## Transverse strain of AlBP2 (P-4m2) as a function of strain along [100] under uniaxial stress

The aim is to find the strain along [100] under uniaxial stress at which the transverse strain of AlBP2 (P-4m2) reaches 0.34 %, within 0.03 %. This is determined by calculations with PBEsol in Quantum ESPRESSO. The set of admissible settings is restricted to -2, -1, +1 and +2 %.

An initial calculation at −1 % yields 0.17 %.

At this stage the result is too low. It is known that a crystal that is stretched in one direction usually shrinks across it. The search therefore moves to −2 %, where the calculated value is 0.34 %. This value agrees with the target of 0.34 % within the tolerance, so no further run is required.